This search runs through 9 crystals of space group Pm one by one. It stops at a volume per atom of 21.233 Å³, within 0.400 Å³. All calculations use mBEEF in VASP 6.6.1.

The mean atomic mass of all candidates is already at hand:

```
candidate   mean atomic mass (u)
Ca4ClF7                    27.40
Si2Ge3SnN8                 36.06
HfTi2NiSi4                 55.66
ZrHfTi2Si4                 59.72
Mg4ClF7                    22.14
Cr2Pd3Pt5                 139.87
Ba4ClF7                    59.81
MgCd2Te3                  105.32
Si5SnN8                    26.51
```

The choice is guided by earlier results for crystals of space group Pm. There, a higher mean atomic mass usually means a larger volume per atom.

First up: Si5SnN8, with a calculated volume per atom of 11.236 Å³. That is too low. The next candidate has a higher mean atomic mass: Ba4ClF7, at 59.81 u. It gives 21.305 Å³. This is the crystal sought. The search ends.